To identify a crystal with a density of states near the Fermi level of 1.092 states/eV per atom (tolerance 0.020 states/eV per atom) among 12 films with (001) faces that contain germanium, PBEsol calculations were run in the unnamed code for one candidate at a time.

For each candidate, the mean nearest-neighbour distance was already available from earlier calculations and is listed here.

| candidate | crystal structure | film | mean nearest-neighbour distance (Å) |
|---|---|---|---|
| HfCo4Ge6(001) | I-42m | 8.5 Å | 2.34 |
| LaTiGe2(001) | Cmcm | 8.3 Å | 2.69 |
| AlNi4Ge3(001) | – | 12 Å, Al at the surface | 2.32 |
| YGe3(001) | Cmcm | 7.8 Å | 2.59 |
| Ti2Si2GeC(001) | – | 9 Å, C at the surface | 2.06 |
| NiGe(001) | – | 12 Å, Ge at the surface | 2.33 |
| Pt4SiGe2Sn(001) | – | 11 Å, Sn at the surface | 2.46 |
| Ni2SiGe(001) | P2_1 | 9.2 Å | 2.29 |
| Ta2NbSi2Ge2C2(001) | – | 13 Å, C at the surface | 2.16 |
| TiSiGe(001) | P2/c | 6.0 Å | 2.50 |
| PdGe(001) | Pnma | 12.4 Å | 2.48 |
| MoSiGe(001) | – | 8 Å, Ge at the surface | 2.60 |

Among films with (001) faces that contain germanium, earlier results showed that the density of states near the Fermi level was mostly higher where the mean nearest-neighbour distance was larger, and candidates were chosen accordingly. The initial candidate, Ni2SiGe(001), gave a density of states near the Fermi level of 0.314 states/eV per atom. The result was too low, so a crystal with a larger mean nearest-neighbour distance was chosen next: MoSiGe(001), with a mean nearest-neighbour distance of 2.60 Å. It gave 0.578 states/eV per atom. As the last result was too low, the search moved to a larger mean nearest-neighbour distance and took LaTiGe2(001) (2.69 Å), giving 1.103 states/eV per atom. This crystal met the requirement, and the search ended after three runs.